# Band gap of AlGa7P8 (P3m1) as a function of biaxial strain in the (0001) plane

At what biaxial strain in the (0001) plane does the band gap of AlGa7P8 (P3m1) come to 1.03 eV, within 0.01 eV? To answer this, we carried out PBEsol calculations with VASP. Only the settings -3, -2, -1 and 0 % are accessible in these calculations.

The search begins at 0 %, with a result of 1.32 eV.

Because the first run was made at an extreme setting and its value came out too high, the search can move in one direction only. With -1 %, the result is 1.24 eV.

Fitting a straight line to the last two points gives an estimate of about -3.6 %. The next run is at the nearest available setting, -3 %, and gives 1.03 eV.

This is within the tolerance, so the search is complete.

Each run mentioned in the text appears in the table below, arranged in the order of calculation.

```
strain (%),band gap (eV)
0,1.32
-1,1.24
-3,1.03
```